# Finding the isotropic strain that gives AlN (wurtzite) a set shortest interatomic distance

At which isotropic strain does the shortest interatomic distance of AlN (wurtzite) come to 1.910 Å? We accept results within 0.003 Å. The calculations use PBE in the unnamed code. The runs are limited to -4.41, -1.98, 0 and +0.32 %.

We begin with a run at 0 %. It gives 1.902 Å.

The result was too low, so the setting had to change. From physics, stretching the lattice lengthens the bonds. This points to +0.32 %, which gave 1.909 Å.

This is within the tolerance, and the search is finished.